At what pressure is the lattice parameter c of CuPd2Sn (P4/mmm) equal to 3.797 Å, within 0.002 Å? We answer with PBEsol runs in the unnamed plane-wave code. The available settings are limited to 0, 2, 4 and 6 GPa.

Start at 6 GPa: the result is 3.773 Å.

The value is too low. We know that pressure usually shortens the lattice parameters, so 4 GPa is the setting to try, and it yields 3.785 Å.

Drawing a straight line through the last two points puts the target near 2.0 GPa. We run the nearest setting, 2 GPa, and get 3.797 Å.

The result meets the target 3.797 Å within the tolerance, so no further run is needed.